Using rSCAN in VASP, we searched for the pressure at which the band gap of Sr2AlSbO6 (Fm-3m) equalled 3.424 eV within 0.060 eV. The structures used here had first been relaxed with a different method, PBE. Runs could be carried out only at 0, 5, 10, 15 and 20 GPa, so the search was restricted to these settings.

At 0 GPa, the first calculation gave 2.450 eV.
With the first run at the end of the available range and its result too low, every remaining candidate lay on one side. We took 10 GPa next and obtained 3.139 eV.
Drawing a straight line through the last two results, we estimated the target at about 14.1 GPa. We ran at 15 GPa, the nearest available setting, and obtained 3.444 eV.
This was within the tolerance of the target, and the search ended after three runs.